# Finding the pressure at which Si7Ge3 (Imm2) reaches a target lattice parameter a

Calculations with PBEsol in the unnamed plane-wave code are used to locate the pressure at which Si7Ge3 (Imm2) has a lattice parameter a of 3.813 Å, within 0.004 Å. Calculations are available only at 0, 2, 4 and 6 GPa.

The initial run is made at 4 GPa and gives 3.835 Å.

So far the value is too high. It is known that pressure usually shortens the lattice parameters. The next run accordingly used 6 GPa and obtained 3.811 Å.

The value falls within the tolerance, which ends the search after two runs.

An interpolation between the calculated points puts exactly 3.813 Å at about 5.83 GPa.